Using GPAW 26.7.0 with PBE, I determine at which biaxial strain in the (110) plane the density of Ti3NbN4 (I4/mmm) is 6.165 g/cm³, to within 0.006 g/cm³. The protocol allows runs at -0.5, 0, +0.5 and +1 % and at no other settings.

At 0 %, the first calculation yields 6.126 g/cm³.

The result so far is too low. Since stretching a crystal usually lowers its density, I move to -0.5 %, which gives 6.167 g/cm³.

This is close enough to 6.165 g/cm³, so no further run is needed.

Interpolating the results, exactly 6.165 g/cm³ corresponds to about -0.476 %.